Finding a prescribed minimum direct gap within crystals that contain lead

The task is to find, among 14 crystals that contain lead, a crystal whose minimum direct gap is 1.14 eV, with a tolerance of 0.07 eV. Each candidate is calculated in turn using WC in Elk. The crystal structures had been relaxed beforehand with another method, r2SCAN.

The candidates, with their known mean atomic mass, are listed in the following table.

```
candidate            structure  mean atomic mass (u)
MgPbS2                    P3m1                 73.91
SrPbPBr                   Pmm2                101.42
HfPbO3                    P4mm                 86.74
SnPbO3        cubic perovskite                 74.78
PbZrO3                    P4mm                 69.28
Pb2SeS                    P3m1                131.36
BaPbPBr                   Pmm2                113.85
PbTe                  P6_3/mmc                167.40
Cd2Pb2TeSeS2              Amm2                113.74
PbTiO3        cubic perovskite                 60.61
SrHf2PbO6               P4/mmm                 74.78
PbZrO3        cubic perovskite                 69.28
Cd5PbSe3S3                P3m1                 91.86
SnPbO3                    P4mm                 74.78
```

For crystals that contain lead, previous results indicate that the minimum direct gap is mostly smaller where the mean atomic mass is higher. The search makes use of this when choosing the next crystal.

Starting with Cd2Pb2TeSeS2, we obtain a minimum direct gap of 0.93 eV. Since the value falls short of the target, the next candidate should have a lower mean atomic mass. This is SrPbPBr, at 101.42 u, which yields 1.11 eV. This is the crystal that was sought, so the search stops after two runs.